**Search over strain along [0001] under uniaxial stress for a target volume per atom in BaMnO3 (P6_3cm)**

The strain along [0001] under uniaxial stress is sought at which BaMnO3 (P6_3cm) has a volume per atom of 13.715 Å³ (tolerance 0.009 Å³). Runs are done with PBEsol in VASP. The search is confined to -0.5, 0, +0.5 and +1 %, since runs are possible at these settings only.

The initial calculation is made at 0 % and returns 13.657 Å³. The result so far is too low, and stretching a crystal usually gives it more volume. On that basis the search continues with +1 %, which returns 13.774 Å³. A straight line through the two latest points meets the target near +0.50 %, so +0.5 % is chosen. Result: 13.713 Å³. The search ends here, since the result is close enough to the target. Total: three runs.

The runs described above are listed below in the order in which they were carried out.

| strain (%) | volume per atom (Å³) |
|---|---|
| 0 | 13.657 |
| 1 | 13.774 |
| 0.5 | 13.713 |